The task is to find the share of In replaced by Al at which the formation energy of In2TeSe (single layer) reaches -0.4256 eV/atom, within 0.0050 eV/atom. We answer this with PBEsol calculations in GPAW. Calculations are available only at the following settings: 0, 33.3, 66.7, 83.3 and 100 %.

We start at 83.3 % and obtain -0.4400 eV/atom.

This is below the target, and one run does not show which way to go, so a second run is made at 66.7 %. It gives -0.4277 eV/atom. With that, the target is reached within the tolerance and the workflow stops.